# Finding a crystal with a given Young's modulus among crystals that contain silicon

I search 10 crystals that contain silicon for a Young's modulus of 107.1 GPa, within 8.0 GPa, calculating each candidate in turn with PET-OMAD-S in UPET 0.3.1. Earlier calculations provide the volume per atom for all candidates, as follows.

```
candidate          volume per atom (Å³)
Ti10SiGe5 (Amm2)                 15.556
Ta3VSi4 (Pmm2)                   14.943
SiGe (rock salt)                 17.270
ScPdSi (Pnma)                    16.065
Ti5Pt3Si8 (Pm)                   14.355
WSiSn (Cm)                       16.304
ZrSi7C8 (Pm)                     11.050
Si10Ge5Sn (P1)                   21.532
Si4GeSn (Imm2)                   22.542
LaIn3Si2 (P6/mmm)                23.672
```

In earlier results for crystals that contain silicon, the Young's modulus mostly went down when the volume per atom went up. This guides the search.

I start with Ti10SiGe5, which gives 180.9 GPa.

The result is above the target. Next is SiGe, with a larger volume per atom of 17.270 Å³, which gives 102.1 GPa.

The result lies within the tolerance, so this crystal is the one sought.